Search over shear strain between [001] and [010] for a target mean nearest-neighbour distance in Al2Ga2SbAs3 (Fmm2)

The question for this part of the work was at what shear strain between [001] and [010] the mean nearest-neighbour distance of Al2Ga2SbAs3 (Fmm2) comes to 2.4844 Å, within 0.0006 Å. We answered it with PBEsol calculations in GPAW. Our runs are restricted to 0, +1.8, +3.6 and +5.4 %, which means any answer must come from among these points.

Our starting point was +3.6 %, where the calculation gave 2.4778 Å. Since the value was below the target and one run alone gave no indication of direction, we tried +5.4 % next and obtained 2.4730 Å. From a linear estimate based on the last two runs we expected the target at about +1.1 %, so we ran at +1.8 %, the closest setting available, and obtained 2.4816 Å. A linear estimate from the latest two points places the target at roughly +0.6 %, and the run at the nearest setting, 0 %, returned 2.4843 Å. This lies within the tolerance, so the search ended here after four runs.